The question is at which biaxial strain in its plane the ionisation energy of PbO (single layer) comes to 5.43 eV, within 0.01 eV. It is settled by HSE06@PBE calculations run in GPAW 26.7.0. These calculations use structures previously relaxed with PBE. We can run at -2, -1, 0, +1 and +2 %, nothing in between.

At 0 % the result is 5.39 eV. That is too low, and one run does not show which way to go, so a second run is made at +1 %. It gives 5.35 eV.

The last two runs give a linear estimate of about −1.0 %. Nearest available: −1 %, with 5.43 eV. Target reached within the tolerance after three runs, so no further runs are needed.